This section records a search for the thickness of a film with (001) faces that brings the mean nearest-neighbour distance of BaSi (Cmcm) to 2.9134 Å, with a tolerance of 0.0060 Å. All runs use PET-OMat-S in UPET. Calculations are available only at the following settings: 4.1, 10.2, 16.4 and 22.5 Å.

Starting at 16.4 Å, the result is 2.8993 Å.
Too low so far. To find out which way to move, a second run is made at 10.2 Å, and it yields 2.8800 Å.
The last step went the wrong way, so the next run is at 22.5 Å, on the other side. It gives 2.9145 Å.
The result agrees with the target of 2.9134 Å within the tolerance, so the search stops here.